### The strain along [100] under uniaxial stress that gives SrCa2Ti3O9 (Amm2) a chosen band gap

The target is a band gap of 2.18 eV for SrCa2Ti3O9 (Amm2), within 0.01 eV. The setting to vary is strain along [100] under uniaxial stress. Each run uses PBE in CP2K 2026.2. The crystal structures were relaxed beforehand with PBEsol. The settings at which a calculation may be performed are restricted to -4.5, -3, -1.5 and 0 %.

At 0 %, the first run yields 2.10 eV. The first run used a setting at one end of the range. Its result was too low. Only settings on one side remain. The next run uses −1.5 %. It gives 2.18 eV. The target is 2.18 eV, and this is within the tolerance. We stop here.